r2SCAN calculations with the unnamed plane-wave code locate the strain along [100] under uniaxial stress giving CaCu2O3 (Pmmn) a density of 4.94 g/cm³ (tolerance 0.01 g/cm³). The accessible settings are restricted to -3, -1.5, 0, +1.5 and +3 %.

The first run, at 0 %, gives 4.88 g/cm³. The value is too low. Since stretching a crystal usually lowers its density, the next setting is -1.5 %, which gives 4.91 g/cm³.

Linear estimation puts the target at about -3.0 %. The nearest setting available is -3 %, giving 4.94 g/cm³. This meets the target of 4.94 g/cm³ within tolerance, ending the search after three runs.